The aim here is to find the biaxial strain in the (010) plane at which the in-plane stress of Ti2VMoSi4 (Pmm2) reaches 3.13 GPa, within 0.70 GPa. Calculations with PBE in VASP 6.6.1 provide the answer. Runs are available at -3, -1.5, +1.5 and +3 % and at no other settings.

At -1.5 %, the opening run comes out at -3.80 GPa.

So far the result is too low. Physics offers a guide here: more stretching needs more tensile stress. Following that hint, the next run uses +3 % and yields 4.82 GPa.

Fitting a straight line to the last two points puts the target near +2.1 %. At +1.5 %, the nearest setting available, the result is 2.92 GPa.

This result is close enough to the target of 3.13 GPa, and the search stops.